The question is: what pressure brings the density of Si2Ge (Cm) to 3.532 g/cm³, to within 0.010 g/cm³? The calculations use PBE in GPAW. The available settings are 0, 2, 4 and 6 GPa. Values between them cannot be run.

Starting at 0 GPa, the calculation gives 3.313 g/cm³. At this point the result is too low. It is known that pressure raises the density. Applying this, the next setting is 4 GPa, and the run gives 3.467 g/cm³. The linear estimate from the last two runs is about 5.7 GPa. At 6 GPa, the nearest available setting, the result is 3.536 g/cm³. The result meets the target of 3.532 g/cm³ within the tolerance. The search stops here.